Runs with PBEsol in GPAW search for the biaxial strain in the (110) plane that brings the density of states at the Fermi level of Mn2AlGaGe2 (P4mm) to 0.67 states/eV per atom, within 0.01 states/eV per atom. The available settings are -2.4, -1.6, -0.8 and 0 %, and nothing in between can be run.

At 0 %, the first result is 0.64 states/eV per atom. Already at an end of the range, the first run gave a value that is too low. That leaves settings on one side only. Next is -0.8 %, which gives 0.67 states/eV per atom. That is within the tolerance of the target, so the search ends.